The biaxial strain in the (0001) plane is varied until the volume per atom of WMoTeS3 (P3m1) comes to 19.201 Å³, within 0.060 Å³. The runs use MACE-MPA-0+D3(BJ) in MACE. The available settings are -4.5, -3, -1.5 and 0 %, and no others can be run.

A first run at −4.5 % gives 17.958 Å³.

So far the result is too low. It is known that stretching a crystal usually gives it more volume. This points to −3 % as the next setting, which gives 18.372 Å³.

Drawing a straight line through the last two results puts the target near 0.0 %. The next run is at 0 %, the nearest setting available, and gives 19.208 Å³.

That lies within the tolerance around the target of 19.201 Å³. The search stops here.